**Biaxial strain in the (0001) plane required for a given maximum zone-centre phonon frequency without LO shift of LaYO3 (P-3m1)**

The aim is to find the biaxial strain in the (0001) plane at which LaYO3 (P-3m1) has a maximum zone-centre phonon frequency without LO shift of 561.34 cm⁻¹, within 0.50 cm⁻¹. The maximum zone-centre phonon frequency without LO shift is calculated with LDA in the unnamed code. The available settings are restricted to 0, +1.2, +2.4 and +3.6 %.

Starting point: 0 %, with a result of 552.42 cm⁻¹. The first run used the outermost setting and gave a value that is too low. Only settings on one side remain, so the next run uses +2.4 %. It gives 558.67 cm⁻¹. A straight line through the last two runs reaches the target at about +3.4 %. The nearest available setting is +3.6 %, which gives 561.69 cm⁻¹. That lies within the tolerance, so no further run is needed. Total: three runs.

The table that follows summarizes every run, in the order in which it was made.

```
strain (%)  max. phonon at Γ, no LO shift (cm⁻¹)
0                                         552.42
2.4                                       558.67
3.6                                       561.69
```